Si2SnC (Pmm2): setting the lattice parameter a by changing the pressure

For Si2SnC (Pmm2), the pressure is changed until the lattice parameter a is 3.2022 Å, within 0.0050 Å. All runs are done with optB88-vdW in VASP. Only the values 0, 2.5, 5 and 10 GPa can be sampled in the calculations.

The starting point is 0 GPa. It gives 3.2613 Å. The value so far is too high. We know that pressure usually shortens the lattice parameters. The next run therefore used 2.5 GPa. It gave 3.2323 Å. The last two runs, joined by a straight line, point to about 5.1 GPa. At 5 GPa, the nearest available setting, the result is 3.2053 Å. The result is within the tolerance, so the search stops. In total we made three runs.